This entry records the search for a crystal, among 10 crystals that contain titanium, with a density of 5.85 g/cm³, within 0.20 g/cm³. The density is calculated with PBEsol in the unnamed plane-wave code, one candidate at a time.

For all candidates, the mean atomic mass is available in advance, as shown below.

| candidate | mean atomic mass (u) |
|---|---|
| Ti2AlPt (I4/mmm) | 79.45 |
| ZrTiO4 (P2_1/c) | 33.85 |
| Ti3VMn4B4 (Amm2) | 38.13 |
| HfTiPb2O6 (I4/m) | 73.68 |
| HfTi4N5 (R-3m) | 44.00 |
| Ti6ZnAlC2 (P4/mmm) | 40.36 |
| ZrTi2NbN4 (P4/mmm) | 41.99 |
| HfTi2VO8 (P2) | 37.76 |
| Ti4CoIr7 (C2/m) | 133.00 |
| ZrTiCN (R3m) | 41.28 |

Earlier results for crystals that contain titanium show that those with a higher mean atomic mass mostly have a higher density. This trend guides the choice of the next candidate.

The first candidate is Ti4CoIr7, whose density comes out as 14.65 g/cm³. With the value too high, Ti3VMn4B4 is chosen next for its lower mean atomic mass of 38.13 u. The calculation returns 6.41 g/cm³. That is too high, so the next candidate has a lower mean atomic mass: ZrTiO4, at 33.85 u. It gives 4.90 g/cm³. With the value too low, HfTi2VO8 is chosen next for its higher mean atomic mass of 37.76 u. The calculation returns 5.98 g/cm³. With this result inside the tolerance, the crystal sought has been found after four runs.